At which biaxial strain in the (001) plane does SiGeN2O (P2_1) attain an in-plane stress of 2.905 GPa (tolerance 0.600 GPa)? This is addressed with PBEsol calculations performed in Quantum ESPRESSO. Calculations are available only at the following settings: -2.4, -1.2, +1.2 and +2.4 %.

The search starts at +2.4 %, giving 5.873 GPa.

The result so far is too high. Given that more stretching needs more tensile stress, +1.2 % is chosen next and yields 2.993 GPa.

This lies within the tolerance, and the search ends.